Which of the 15 crystals of three elements reaches a longitudinal speed of sound of 3.7 km/s, within 0.1 km/s? To answer this, rev-vdW-DF2 calculations in CP2K 2026.2 are run for one candidate at a time.

Earlier calculations give the volume per atom of each candidate, as listed below.

```json
[
  {"candidate": "Sc2ZnPd", "structure": "Heusler", "volume per atom (Å³)": 18.14},
  {"candidate": "LaSnPb2", "structure": "P4/mmm", "volume per atom (Å³)": 30.60},
  {"candidate": "Sn2TeSe", "structure": "P4/mmm", "volume per atom (Å³)": 31.12},
  {"candidate": "Sc3InC", "structure": "Pm-3m", "volume per atom (Å³)": 18.57},
  {"candidate": "HfTaGe2", "structure": "P4/mmm", "volume per atom (Å³)": 19.04},
  {"candidate": "SrSnO3", "structure": "cubic perovskite", "volume per atom (Å³)": 14.00},
  {"candidate": "SrHfO3", "structure": "cubic perovskite", "volume per atom (Å³)": 13.88},
  {"candidate": "ZrTaC2", "structure": "R-3m", "volume per atom (Å³)": 11.86},
  {"candidate": "Li2AlAg", "structure": "F-43m", "volume per atom (Å³)": 15.63},
  {"candidate": "RuAsP", "structure": "Pmn2_1", "volume per atom (Å³)": 16.03},
  {"candidate": "HfNbC2", "structure": "P4/mmm", "volume per atom (Å³)": 11.80},
  {"candidate": "YSc2N3", "structure": "Immm", "volume per atom (Å³)": 12.51},
  {"candidate": "Cd2SeS", "structure": "P-4m2", "volume per atom (Å³)": 27.75},
  {"candidate": "Sc3GaSi", "structure": "Pm-3m", "volume per atom (Å³)": 24.15},
  {"candidate": "ScNiSb", "structure": "half-Heusler", "volume per atom (Å³)": 19.01}
]
```

In earlier results for crystals of three elements, the longitudinal speed of sound is mostly lower where the volume per atom is larger. This is used to choose the next candidate. A first calculation, for YSc2N3, yields a longitudinal speed of sound of 8.8 km/s. Since the result is above the target, the next candidate has a larger volume per atom. The choice is Sn2TeSe (31.12 Å³), which gives 3.6 km/s. Here the search stops, since this crystal meets the target within the tolerance.